The question considered here is which biaxial strain in the (001) plane brings the density of LiCl (rock salt) to 1.99 g/cm³, to within 0.01 g/cm³. It is answered by calculations in UPET with PET-OMat-S. Runs were possible at 0, +1.2, +2.4 and +3.6 % only, and the discussion below is confined to these settings.

Beginning at 0 %, the first run returns 2.07 g/cm³. At +2.4 %, the calculation gives 2.01 g/cm³. This setting was selected because the preceding value was too high and because stretching a crystal usually lowers its density. A straight line through the last two results reaches the target at about +3.2 %. The nearest available setting is +3.6 %, which gives 1.98 g/cm³. The result agrees with the target of 1.99 g/cm³ to within the tolerance, so no further runs are required.